# Selection of a crystal with a given elastic constant C12 from crystals of space group I-42m that contain tellurium

Among 8 crystals of space group I-42m that contain tellurium, a crystal with an elastic constant C12 of 39.18 GPa (tolerance 0.50 GPa) is sought. Each candidate is calculated separately with PBEsol in GPAW.

Earlier calculations give the following values of formation energy for the candidates.

| candidate | formation energy (eV/atom) |
|---|---|
| AlCd2AgTe4 | -0.3369 |
| AlAgHg2Te4 | -0.2314 |
| NaAlCd2Te4 | -0.4819 |
| In4GeBi2Te | -0.0218 |
| AlCd2AuTe4 | -0.3090 |
| LiAlCd2Te4 | -0.5197 |
| AlCd2CuTe4 | -0.3276 |
| Cs2HgSnTe4 | -0.5794 |

Earlier results for crystals of space group I-42m that contain tellurium show that those with a higher formation energy mostly have a higher elastic constant C12. This guides the choice of candidates. For LiAlCd2Te4, the first crystal calculated, the elastic constant C12 comes out as 28.10 GPa. To raise the result, AlCd2CuTe4 is chosen, whose formation energy is higher (-0.3276 eV/atom). Its value is 40.56 GPa. The two most recent results, on a straight line, reach the target at a formation energy of approximately -0.3489 eV/atom. Calculated next: AlCd2AgTe4 (-0.3369 eV/atom), with 38.97 GPa. The search is complete: the crystal sought has been identified after three runs.